This section determines the biaxial strain in the (0001) plane at which SiO2 (P6_222) has a mean nearest-neighbour distance of 1.623 Å, to within 0.001 Å, using PET-OMAD-S calculations in UPET. I could run the calculations only at the following settings: -2, -1, 0, +1 and +2 %.

My first calculation was made at 0 % and gave 1.617 Å.
The last result was too low, and because stretching a crystal usually moves its atoms apart, the following run used +2 %. It returned 1.623 Å.
The result meets the target of 1.623 Å within the tolerance, which ended the search after two runs.